Here it is shown how one of 13 crystals with the rock-salt structure can be found with a band gap within 0.20 eV of 3.37 eV. Each calculation is made with revPBE+D3(BJ) in Quantum ESPRESSO and covers a single candidate.

From earlier calculations, the volume per atom is already available for every candidate. These values are shown below.

| candidate | volume per atom (Å³) |
|---|---|
| MgO | 9.2 |
| AuBr | 22.7 |
| CaO | 13.6 |
| NaBr | 25.7 |
| AgBr | 23.3 |
| SrO | 17.1 |
| InSb | 27.5 |
| CuBr | 18.3 |
| InAs | 22.6 |
| LiCl | 15.7 |
| BaO | 21.5 |
| InS | 21.8 |
| InSe | 24.5 |

From earlier results it is known that, for crystals with the rock-salt structure, the band gap is mostly smaller when the volume per atom is larger. This rule, which is limited to crystals with the rock-salt structure, is followed here.

To begin with, the band gap of LiCl is calculated. It is 6.97 eV. A larger volume per atom should bring the value down, so AgBr is chosen, with 23.3 Å³. Its result is 0.79 eV. By a linear estimate through the last two points, a volume per atom of about 20.1 Å³ would be needed. Of the candidates not yet calculated, BaO comes nearest, at 21.5 Å³, and its result is 2.18 eV. From the last two results, a straight line suggests a volume per atom of about 20.0 Å³. The candidate closest to this is CuBr, with 18.3 Å³, and a value of 0.18 eV is found. The result for CuBr has moved away from the target, against the rule of thumb. So volume per atom is not all that counts, and the search is continued. A smaller volume per atom should bring the value up, so SrO is chosen, with 17.1 Å³. Its result is 3.43 eV. The crystal that was sought has thus been found.